### The mean nearest-neighbour distance of Ca2Sc2As2C (P-6m2) as a function of strain along [0001] under uniaxial stress, and where it meets the target

We want to find the strain along [0001] under uniaxial stress at which Ca2Sc2As2C (P-6m2) has a mean nearest-neighbour distance of 2.586 Å, within 0.001 Å. The runs are done with PBEsol, using VASP 6.6.1. We should keep in mind that runs can only be made at the following settings: 0, +1.2, +2.4 and +3.6 %.

The first calculation is done at 0 %. It gives 2.571 Å.

The value so far is too low. Since stretching a crystal usually moves its atoms apart, the next setting should lie on the side this indicates, and so we take +2.4 %, which gives 2.585 Å. That meets the tolerance, and we can stop after two runs.